# Tuning the in-plane stress of Cu2HgSnSe4 (I-42m) through the biaxial strain in the (001) plane

Which biaxial strain in the (001) plane gives Cu2HgSnSe4 (I-42m) an in-plane stress of 0.508 GPa? A result within 0.100 GPa counts as a hit. Runs are made with PBEsol in GPAW. Settings in between cannot be run. The allowed settings are -2, -1, +1 and +2 %.

We start at -2 %. The result is -1.229 GPa.
The last result was too low. The next step follows from the fact that more stretching needs more tensile stress. We therefore try -1 %. The run gives -0.600 GPa.
By a straight line through the last two points, the target lies at about +0.8 %. We run at +1 %, the nearest setting. This gives 0.576 GPa.
The value lies within the tolerance. We stop after three runs.